# RbCd4As3 (R-3m): choice of share of As replaced by P for a target volume per atom

This entry looks for the share of As replaced by P at which RbCd4As3 (R-3m) has a volume per atom of 28.11 Å³, within 0.10 Å³. The runs use SevenNet-l3i5 in SevenNet. Calculations can be run at 0, 16.7, 50, 83.3 and 100 % and at no other settings.

Starting at 0 % gives a value of 28.42 Å³. The search began at the end of the range. That first value was too high. So the remaining settings all lie on one side. Next comes 50 %, which gives 27.48 Å³. A straight line through the last two runs reaches the target at about 16 %. The nearest available setting is 16.7 %. It gives 28.16 Å³. The result meets the target within the tolerance. No further runs are needed.